The biaxial strain in the (0001) plane at which Ta2NbWC4 (P-6m2) attains a prescribed volume per atom

The volume per atom of Ta2NbWC4 (P-6m2) is to be brought to 10.7 Å³, within 0.1 Å³, by choosing the biaxial strain in the (0001) plane. Calculations use r2SCAN in VASP. Only the settings -3, -2, -1 and 0 % are available for calculation.

Starting at 0 %, the result is 11.3 Å³. The search has so far given a value that is too high. We used the fact that stretching a crystal usually gives it more volume to choose the next setting. That setting is -1 %. The result is 11.1 Å³.

A linear estimate gives about -3.0 %. The nearest setting that can be used is -3 %. It gives 10.7 Å³. The target is met within the tolerance. The search ends with this run.